For LaYAl2O6 (R32), the volume per atom depends on the strain along [0001] under uniaxial stress. This search finds the strain along [0001] under uniaxial stress that gives a volume per atom of 10.46 Å³, within 0.01 Å³. The calculations are done with PBEsol in VASP 6.6.1. Only the settings -1.2, 0, +1.2 and +2.4 % are available for runs.

A first calculation is made at +2.4 %. It returns 10.62 Å³.

The current value is too high. It is known that stretching a crystal usually gives it more volume. The search therefore moves to 0 %, which gives 10.46 Å³. The target of 10.46 Å³ is reached within the tolerance. The search stops after two runs.